For BiO2 (P4_2/mnm), the question was which strain along [001] under uniaxial stress would bring the mean nearest-neighbour distance to 2.218 Å, within 0.001 Å. Runs with r2SCAN in VASP were made to settle it. Runs could be carried out only at 0, +1.2, +2.4 and +3.6 %, so the search was restricted to these settings.

The first run, at 0 %, gave 2.223 Å. With the first run at the end of the available range and its result too high, every remaining candidate lay on one side. We took +1.2 % next and obtained 2.221 Å. The direction was right, though the step was too small. A run at +3.6 %, further along, gave 2.214 Å. The linear estimate from the last two runs was about +2.2 %. The closest setting available was +2.4 %, and it gave 2.218 Å. With the result inside the tolerance around the target of 2.218 Å, the search finished after four runs.